# Screening crystals that contain magnesium for a set minimum direct gap

We search 9 crystals that contain magnesium for a minimum direct gap of 2.544 eV, allowing 0.100 eV either way. One candidate at a time, the minimum direct gap is calculated with r2SCAN+SOC in VASP. For the geometry, we relied on structures that had already been relaxed with r2SCAN. The table below lists the mean atomic mass of each candidate, which is already known.

| candidate | structure | mean atomic mass (u) |
|---|---|---|
| Mg3Hg2Se5 | I-4m2 | 86.90 |
| MgSe | P4_2/mnm | 51.64 |
| MgTiN2 | P3m1 | 25.05 |
| MgO | CsCl type | 20.15 |
| MgO | NiAs type | 20.15 |
| MgSe | NiAs type | 51.64 |
| MgHfN2 | P3m1 | 57.70 |
| MgS | NiAs type | 28.18 |
| MgTe | NiAs type | 75.95 |

Among crystals that contain magnesium, a higher mean atomic mass usually goes with a smaller minimum direct gap, according to earlier results. This helps us decide which candidate to try next.

The search opens with MgS, whose calculated minimum direct gap is 4.432 eV.

We are too high, which points to a crystal with a higher mean atomic mass. With 57.70 u, MgHfN2 fits, and it gives 3.668 eV.

The value lies above the target, so we turn to MgTe, whose mean atomic mass of 75.95 u is higher. It comes out at 2.479 eV.

This crystal matches the target of 2.544 eV, so the search ends after three runs.